This section finds, by rev-vdW-DF2 calculations in CP2K 2026.2, the share of Pb replaced by Sn at which the Debye temperature of LaPb3 (Cu3Au type) comes within 3 K of 197 K. Calculations are available only at 0, 33.3, 66.7 and 100 %.

An initial calculation at 33.3 % gives 156 K.
The result lies below the target. To find out which way the value moves, a run at 100 % is made, giving 196 K.
This meets the target within the tolerance. No further runs were made.